At which biaxial strain in the (001) plane does the minimum direct gap of CaCO3 (Pnma) reach 5.501 eV, within 0.004 eV? We answer this with SCAN calculations in VASP. All crystal structures had been relaxed with r2SCAN before these calculations. Calculations exist for 0, +0.8, +1.6 and +2.4 % and for no other settings.

The first run, at 0 %, gives 5.439 eV. After a first run at the end of the range that came out too low, only one direction is left. +0.8 % gives 5.472 eV. A straight line through the last two runs reaches the target near +1.50 %. The closest available setting is +1.6 %, which gives 5.502 eV. The result meets the tolerance. We stop here.